## Strain along [010] under uniaxial stress needed to reach a target volume per atom in TiAl2O5 (Cmc2_1)

The task is to find the strain along [010] under uniaxial stress at which TiAl2O5 (Cmc2_1) has a volume per atom of 10.327 Å³, to within 0.008 Å³. The calculations use PBEsol in VASP 6.6.1. For this question, results exist at 0, +1, +2 and +3 % only.

We begin at 0 %, where the calculation gives 10.229 Å³. The value so far is too low. Since stretching a crystal usually gives it more volume, the next setting to try is +1 %, which gives 10.280 Å³. The last two results, joined by a straight line, reach the target at about +1.9 %. Taking the nearest available setting, +2 %, gives 10.331 Å³. That result is close enough to the target of 10.327 Å³, and no further runs are needed.